The search described below seeks the biaxial strain in the (0001) plane at which SiGe2Sn (R3m) has a density of 4.73 g/cm³, within 0.01 g/cm³, with every run done with GFN1-xTB in tblite. Runs are available at 0, +1, +2 and +3 % and at no other settings, which means the setting in question can only be one of these.

A first calculation at 0 % yields 4.78 g/cm³.

It is known that stretching a crystal usually lowers its density. With the current value too high, this pointed the search toward +2 %, and the run there gave 4.66 g/cm³.

A straight line through the last two runs reaches the target at about +0.8 %, so the nearest available setting, +1 %, is taken next and gives 4.72 g/cm³.

This lies within the tolerance, so the search ends here after three runs.